### Selecting sheets that contain oxygen by their electron affinity

We looked for an electron affinity of 3.4 eV, within 0.1 eV, among 15 sheets that contain oxygen. One candidate at a time was calculated with HSE06@PBE in GPAW. All structures were first relaxed with r2SCAN+D3(BJ), a method other than the one used here. Earlier calculations provide the band gap for every candidate. These values are given in the following table.

```
candidate          form  band gap (eV)
BiIO           3 layers           2.30
Mg2H2O3    single layer           4.25
AgNO2          3 layers           2.35
Ge3Sb2O9   single layer           5.60
Sb2S2O         2 layers           2.38
LuBiS2O        2 layers           0.92
Hg4TeSO8   single layer           3.72
LaIO       single layer           5.38
AlHO2          4 layers           6.07
CdH2O2         2 layers           3.64
ZnH2O2     single layer           4.20
CaH2O2         3 layers           5.37
CdMoTeO6   single layer           4.68
SnO        single layer           3.41
LiHO           4 layers           5.51
```

Among sheets that contain oxygen, a larger band gap mostly goes with a smaller electron affinity, according to earlier results. We use this to guide the search. The first calculation, for ZnH2O2, gave 1.3 eV. To raise the result, the next candidate needed a smaller band gap. BiIO, with 2.30 eV, gave 4.5 eV. From the last two results, a linear estimate puts the target at a band gap of roughly 2.95 eV. Among those left, SnO is nearest with 3.41 eV. It yielded 2.6 eV. A linear estimate from the last two results places the target near a band gap of 2.94 eV. The closest remaining candidate is Sb2S2O (2.38 eV), which gave 3.4 eV. It is therefore the crystal that was looked for. The search required four runs.